Worked example: choosing among crystals of four elements by minimum direct gap

The task is to pick from 11 crystals of four elements the one whose minimum direct gap comes within 0.20 eV of 4.22 eV. Calculations with r2SCAN in VASP are run for one candidate at a time. From earlier calculations we have the volume per atom for each candidate. These values are shown below.

| candidate | volume per atom (Å³) |
|---|---|
| Cu2ZnSnS4 (I-4) | 19.82 |
| SiGeSn4O8 (P3m1) | 16.18 |
| Al2InSb2As (Imm2) | 28.95 |
| MgSc2PbO6 (Imm2) | 12.25 |
| ZrHfGe2O6 (Pmm2) | 13.79 |
| Lu3YNi4Sb4 (P-43m) | 20.44 |
| Ca3MgC4N8 (R-3m) | 13.53 |
| Sr2AgAuO4 (C2/m) | 15.69 |
| AlGa2SbAs2 (P3m1) | 24.82 |
| YScAlN3 (Amm2) | 12.05 |
| LaScAl2O6 (P-3m1) | 11.84 |

Earlier results for crystals of four elements show that volume per atom and minimum direct gap mostly move in opposite directions, so that a larger volume per atom tends to go with a smaller value of minimum direct gap. We use this to guide the choice among the candidates.

The search opens with Lu3YNi4Sb4, whose minimum direct gap is 0.31 eV.

We are below the target and therefore move to a smaller volume per atom. For LaScAl2O6, at 11.84 Å³, we find 4.27 eV.

The result meets the condition, so this is the crystal sought, found after two runs.